Calculations with PBE in CP2K are used to find the share of Sc replaced by Sb at which the volume per atom of Sc2GeTe2Se2 (I-4m2) equals 27.97 Å³ to within 0.20 Å³. Only the settings 0, 25, 50, 75 and 100 % were available for the runs.

First, 0 % is tried, giving 26.90 Å³. Because the opening run already used the outermost setting and came out too low, the search could move in one direction only. The next run used 25 %, with the result 27.91 Å³. The tolerance is satisfied at this point, which concludes the search.